**Screening crystals of four elements for a given band gap**

The question is which of 10 crystals of four elements has a band gap within 0.04 eV of 1.22 eV. PBEsol+D3(BJ) calculations in GPAW are done for one candidate at a time. From earlier calculations, the formation energy of each candidate is known. The values are given in the following table.

| candidate | formation energy (eV/atom) |
|---|---|
| ZnCdHgTe3 (P3m1) | -0.21 |
| Zn4TeSe2S (P3m1) | -0.56 |
| CsBa2PI2 (P-6m2) | -1.61 |
| KGaTeO (Pmm2) | -1.04 |
| CsBa2PCl2 (P-6m2) | -1.80 |
| AlInCu2O4 (P2/m) | -1.55 |
| Al3SbAsP (P3m1) | -0.25 |
| BeCd3TeSe3 (P3m1) | -0.43 |
| CsBa2PBr2 (P-6m2) | -1.73 |
| Al2BAsP2 (I-4m2) | -0.18 |

Among crystals of four elements, a higher formation energy has mostly gone together with a smaller band gap in earlier results, and the choice was made accordingly. Starting with CsBa2PI2, the calculated band gap is 1.06 eV. The result is too low, so a crystal with a lower formation energy is chosen next: CsBa2PCl2, with -1.80 eV/atom. It gives 1.20 eV. The search ends here, as this crystal fits the target. In total, two runs were made.